Which of 10 crystals that contain sodium has an elastic constant C33 of 221.7 GPa, within 8.0 GPa? The elastic constant C33 is calculated with PET-OMAD-S in UPET, one candidate at a time.

The following table lists the volume per atom of the candidates. All values come from earlier calculations.

\begin{tabular}{lr}
\hline
candidate & volume per atom (Å³) \\
\hline
Na2Zn2SiSe (P4mm) & 20.4 \\
NaScSe2 (R-3m) & 22.5 \\
BaNa2 (P6\_3/mmc) & 43.7 \\
Na2CuPS4 (I-4) & 20.4 \\
Na3Sb (P6\_3/mmc) & 28.9 \\
NaLiSc2S4 (P4/mmm) & 17.7 \\
Na2ZrMoO6 (R3) & 12.1 \\
Na3As (P6\_3/mmc) & 24.9 \\
NaBi (P4/mmm) & 27.8 \\
Na2WSnO6 (R-3) & 11.8 \\
\hline
\end{tabular}

For crystals that contain sodium, a larger volume per atom mostly goes with a lower elastic constant C33. The search uses this trend to pick candidates. We start with BaNa2. The calculated elastic constant C33 is 10.5 GPa. The result is too low. We turn to a smaller volume per atom and choose Na2Zn2SiSe (20.4 Å³). It yields 53.1 GPa. The value falls short of the target. A smaller volume per atom is called for. Na2WSnO6 has 11.8 Å³ and gives 223.5 GPa. This is the crystal that was sought.